Target: minimum direct gap of CsCdF3 (cubic perovskite) equal to 4.47 eV, tolerance 0.02 eV. Variable: biaxial strain in the (001) plane. Method: PBEsol. Program: GPAW. Runs are available only at the following settings: -2, -1, 0, +1 and +2 %.

The initial calculation at 0 % yields 4.42 eV. The value is too low, and the direction of change is not yet known. A second run at +1 % gives 4.32 eV. The opposite direction is required. At -1 %, the value is 4.48 eV. This meets the target within the tolerance, which concludes the search. Interpolating between the calculated points, 4.47 eV corresponds to a setting of about -0.83 %.

The following table lists the runs above in the order in which they were made.

| strain (%) | minimum direct gap (eV) |
|---|---|
| 0 | 4.42 |
| 1 | 4.32 |
| -1 | 4.48 |